Among 15 crystals that contain oxygen, the search looks for a volume per atom of 10.7 Å³, within 0.7 Å³. Each candidate is calculated in turn with SevenNet-0+D3(BJ) in SevenNet 0.13.0.

The table gives the known mean atomic mass for every candidate.

```
candidate            mean atomic mass (u)
ZnPO3 (R3)                           28.9
ScAsO4 (I4_1/amd)                    30.6
HfTiPb2O6 (Pmm2)                     73.7
GeSnO4 (P6_3mc)                      42.6
GdAl2GaO6 (Cm)                       37.7
MgHf2O5 (Cmcm)                       57.7
Hf2SnPbO6 (Amm2)                     77.9
BNO4 (I-4)                           14.8
NaScTi2O6 (Fm-3m)                    26.0
H3OF (Pnma)                           7.6
SrCaTi2O6 (Fm-3m)                    31.9
Na3LiTa2Nb2O12 (Cm)                  40.8
InClO (Fddd)                         55.4
SrHfNb2O8 (Cm)                       48.3
Ca4BiSbO (I4mm)                      72.4
```

The choice is guided by earlier results for crystals that contain oxygen: where the mean atomic mass is higher, the volume per atom is mostly larger as well. Hf2SnPbO6 is run first and yields 14.3 Å³. Too high, so next is MgHf2O5, with its lower mean atomic mass (57.7 u). It comes out at 13.3 Å³. Above the target. A lower mean atomic mass is tried with SrHfNb2O8 (48.3 u), which gives 13.8 Å³. The result for SrHfNb2O8 moved away from the target, against the rule of thumb. Mean atomic mass is not all that counts. The search goes on. To bring the value down, the next pick had a lower mean atomic mass. It was GdAl2GaO6, whose mean atomic mass was 37.7 u, and the result was 11.4 Å³. With this result the search is complete: this crystal meets 10.7 Å³.